Matching a required transverse speed of sound within a set of crystals of space group P-43m

The task is to find which of 12 crystals of space group P-43m has a transverse speed of sound of 2.525 km/s, within 0.100 km/s. The transverse speed of sound is calculated for one candidate at a time with PBEsol in VASP 6.6.1. For each candidate, the volume per atom is already known from earlier calculations:

```
candidate    volume per atom (Å³)
K4SnS4                       29.8
B4Sb3As                      16.8
Ti4PdPt3Sn4                  19.4
Hg3PbSe4                     31.3
LiBF4                         9.9
Ga3AlN4                      11.1
Mg3HgTe4                     33.7
Zn4SeS3                      20.0
TiSi3C4                      11.0
Mg3Ag2S4                     21.8
Mg3CdTe4                     33.6
Mg3ZnTe4                     32.0
```

Earlier results for crystals of space group P-43m show that those with a larger volume per atom mostly have a lower transverse speed of sound. The search uses this to choose the next candidate. The first candidate is TiSi3C4, with a transverse speed of sound of 5.660 km/s. Since the value is above the target, a crystal with a larger volume per atom is chosen next. This is Mg3ZnTe4, at 32.0 Å³, and it gives 1.800 km/s. A straight line through the last two results puts the target at a volume per atom of about 28.1 Å³. Of the remaining candidates, K4SnS4 comes nearest, at 29.8 Å³, and gives 1.918 km/s. The linear estimate from the last two results is a volume per atom of about 18.5 Å³. The closest remaining candidate is Ti4PdPt3Sn4, with 19.4 Å³. It gives 2.461 km/s. This crystal meets the target of 2.525 km/s, found after four runs.